We look for the strain along [001] under uniaxial stress that brings the minimum direct gap of BaS (rock salt) to 2.072 eV within 0.010 eV, using PBEsol in VASP. Runs are possible at -2, -1, 0, +1 and +2 %, and at no other setting.

We start at 0 % and obtain 2.094 eV. This exceeds the target, and one point cannot tell the direction. A second run at +2 % gives 2.097 eV. That moves away from the target, so the next run is at -1 %, in the opposite direction, and yields 2.045 eV. We find no setting that satisfies the tolerance. The target 2.072 eV falls between the results of the adjacent settings -1 % and 0 %. The nearer one is 0 %, at 2.094 eV, and a straight line through both results crosses the target at about -0.4 %.